Sought: which of 9 crystals of space group I-42m has a formation energy of -0.5677 eV/atom, within 0.0200 eV/atom. The formation energy is calculated with OFR2 in VASP, one candidate at a time. For guidance, the already known mean atomic mass of every candidate is tabulated below.

| candidate | mean atomic mass (u) |
|---|---|
| Cu2HgSiTe4 | 108.27 |
| GaCd2AgSe4 | 89.79 |
| MgCd2HgSe4 | 95.70 |
| Ag2HgSiTe4 | 119.35 |
| AlCd2AgSe4 | 84.44 |
| CdAu2SnTe4 | 141.93 |
| InCd2AgSe4 | 95.42 |
| TlCd2AgSe4 | 106.62 |
| CdAu2GeTe4 | 136.17 |

Among crystals of space group I-42m, a higher mean atomic mass has mostly gone with a higher formation energy in earlier results. The choice is guided by this.

A first calculation, for CdAu2SnTe4, gives -0.1560 eV/atom.

The result is too high, so a crystal with a lower mean atomic mass is taken next: Cu2HgSiTe4, with 108.27 u. It gives -0.1191 eV/atom.

The result for Cu2HgSiTe4 moved away from the target, against the rule of thumb. So the mean atomic mass is not all that counts. The search continues. To bring the result down, AlCd2AgSe4 is calculated next, with a lower mean atomic mass of 84.44 u. It gives -0.6585 eV/atom.

A straight line through the last two points meets the target at a mean atomic mass of about 88.45 u. GaCd2AgSe4 is taken as nearest, at 89.79 u, and gives -0.5665 eV/atom.

This crystal is the one sought, and the search ends.